Calculations with PET-OMAD-S in UPET 0.3.1 are used to find which of 11 crystals that contain boron reaches a maximum zone-centre phonon frequency without LO shift of 670 cm⁻¹, within 20 cm⁻¹. We go through the candidates one by one.

Earlier calculations give the mean nearest-neighbour distance of each candidate. The table below lists these values.

| candidate | mean nearest-neighbour distance (Å) |
|---|---|
| YNbB4 (Pmmm) | 2.032 |
| AlIn4BAs6 (C222) | 2.408 |
| TaNb2WB4 (R3m) | 2.264 |
| Re3WB8 (Imm2) | 1.949 |
| GaInBAs3 (P3m1) | 2.299 |
| B7PN6 (I-4m2) | 1.590 |
| In5BN6 (Cm) | 1.954 |
| In2BSb3 (I-4m2) | 2.586 |
| B3SbAsP (Imm2) | 2.061 |
| NaBSe2 (P3m1) | 2.183 |
| AlIn4BP6 (P3m1) | 2.370 |

In earlier results for crystals that contain boron, crystals with a larger mean nearest-neighbour distance mostly show a lower maximum zone-centre phonon frequency without LO shift. The choice of candidate follows this trend. The search opens with NaBSe2, whose maximum zone-centre phonon frequency without LO shift turns out to be 738 cm⁻¹. That is too high, so next we pick a crystal with a larger mean nearest-neighbour distance: TaNb2WB4, at 2.264 Å. It gives 680 cm⁻¹. The result lies within the tolerance, so we have found the crystal we wanted after two runs.